## SiCN2 (Pmn2_1): adjusting biaxial strain in the (001) plane to reach a chosen minimum direct gap

We determine the biaxial strain in the (001) plane for which the minimum direct gap of SiCN2 (Pmn2_1) equals 3.50 eV within 0.03 eV, and we do so by running HSE06 calculations in VASP 6.6.1. The calculations use crystal structures that we relax beforehand with r2SCAN. For this question, the available settings are 0, +1, +2 and +3 %, and we cannot compute any values in between.

We begin with a run at 0 %, which gives 3.66 eV. I start at one end of the range, and the result is too high. This leaves settings on one side only. With +2 %, the value becomes 3.29 eV.

The last two runs suggest, by a straight line, that the target lies at about +0.9 %. We therefore run at +1 %, the closest available choice, and get 3.48 eV. This meets the target of 3.50 eV within the tolerance, and the search finishes after three runs.

Here are all the runs described above, listed from first to last:

| strain (%) | minimum direct gap (eV) |
|---|---|
| 0 | 3.66 |
| 2 | 3.29 |
| 1 | 3.48 |